## Finding the share of Sb replaced by As at which Al3GaSb4 (P-43m) reaches a target lattice parameter a

I looked for the share of Sb replaced by As that brings the lattice parameter a of Al3GaSb4 (P-43m) to 5.89 Å, within 0.02 Å, using revPBE in GPAW 26.7.0 and trying one setting after another. I should add that I can only run the calculations at 0, 25, 50, 75 and 100 % and at nothing in between.

The first run, at 25 %, gave 6.14 Å. Since the result was too high and one point alone gives no direction, I added a run at 75 %, which came out at 5.90 Å. Since this lies within the tolerance, the search was complete after two runs.